Which pressure gives the volume per atom we want for FeS2 (Pnnm)

We want the pressure at which FeS2 (Pnnm) has a volume per atom of 12.37 Å³, to within 0.05 Å³. To find it we run PBEsol in VASP at several settings. Calculations can be done at 0, 5, 10 and 15 GPa, and at no other setting.

A first calculation at 5 GPa yields 12.67 Å³. The value so far is too high. Since pressure lowers the volume per atom, the next setting to try is 10 GPa, which gives 12.36 Å³. This is close enough to the target of 12.37 Å³, and the search stops after two runs.